Our goal is a crystal with a density of 3.8 g/cm³, allowing 0.2 g/cm³ either way. There are 13 crystals that contain potassium to choose from, and each calculation, done with PBE in VASP, covers one of them. The table below gives the mean atomic mass of each candidate, which is known beforehand.

<table>
<tr><th>candidate</th><th>structure</th><th>mean atomic mass (u)</th></tr>
<tr><td>KH3</td><td>Cmm2</td><td>10.53</td></tr>
<tr><td>KAgF2</td><td>R-3m</td><td>46.24</td></tr>
<tr><td>K2HfSe3</td><td>P6/mmm</td><td>82.27</td></tr>
<tr><td>KSi2</td><td>Pcc2</td><td>31.76</td></tr>
<tr><td>KY3</td><td>P6_3/mmc</td><td>76.45</td></tr>
<tr><td>KCd2P2</td><td>P-6m2</td><td>65.17</td></tr>
<tr><td>KI</td><td>Cmcm</td><td>83.00</td></tr>
<tr><td>KNb3</td><td>Cu3Au type</td><td>79.45</td></tr>
<tr><td>KS7</td><td>Fm-3m</td><td>32.94</td></tr>
<tr><td>KC</td><td>P6_3/mmc</td><td>25.55</td></tr>
<tr><td>K2HfSe3</td><td>P-3m1</td><td>82.27</td></tr>
<tr><td>KI</td><td>CsCl type</td><td>83.00</td></tr>
<tr><td>K3AlO2</td><td>P-6m2</td><td>29.38</td></tr>
</table>

To choose the next candidate, we use a trend from earlier results for crystals that contain potassium: where the mean atomic mass is higher, the density is mostly higher too.

The first candidate is KSi2. Its density comes out as 1.6 g/cm³.

Being below the target, the result points to a higher mean atomic mass. For KCd2P2 (mean atomic mass 65.17 u), the calculation gave 3.9 g/cm³.

So this crystal is the one we were looking for.